### Tuning the density of Ni3Cu3Sn2 (R-3m) by pressure

For Ni3Cu3Sn2 (R-3m), we search for the pressure that gives a density of 9.124 g/cm³ within 0.040 g/cm³. The runs use PBE in VASP 6.6.1. Calculations are available only at 0, 4, 8 and 16 GPa.

We start at 8 GPa. This gives 9.601 g/cm³. So far the value is too high. The next setting is 4 GPa, chosen because pressure raises the density. It gives 9.372 g/cm³. A straight line through the last two runs reaches the target at about -0.3 GPa. The nearest available setting is 0 GPa. It gives 9.119 g/cm³. The tolerance is met, and the search ends here.